I want to find, among 11 crystals that contain tellurium, one with a maximum zone-centre phonon frequency without LO shift of 374.68 cm⁻¹ within 7.00 cm⁻¹. Each candidate is calculated separately with LDA in VASP.

From earlier calculations, the candidates have the following volumes per atom.

| candidate | structure | volume per atom (Å³) |
|---|---|---|
| Hg3TeS2 | P3m1 | 27.60 |
| GeSnTe2 | Cm | 27.89 |
| ZnCdTe2 | P-4m2 | 29.99 |
| Mg4TeSe2S | Amm2 | 26.12 |
| CdPbTe2 | P3m1 | 38.22 |
| Cd2TeSe | P3m1 | 30.17 |
| SnSb2Te4 | R-3m | 30.80 |
| Na2Ca3Te4 | P-43m | 38.70 |
| HfTe2 | CdI2 type | 27.66 |
| ZnCdHgTe3 | Imm2 | 31.18 |
| BaLiTeF | P4/nmm | 22.86 |

In earlier results for crystals that contain tellurium, the maximum zone-centre phonon frequency without LO shift is mostly lower when the volume per atom is larger. This tells me which candidate to try. First I calculate Mg4TeSe2S: 324.71 cm⁻¹. Since that falls short, I pick BaLiTeF, with the smaller volume per atom of 22.86 Å³. Its result is 376.83 cm⁻¹. This crystal meets the requirement, and the search ends.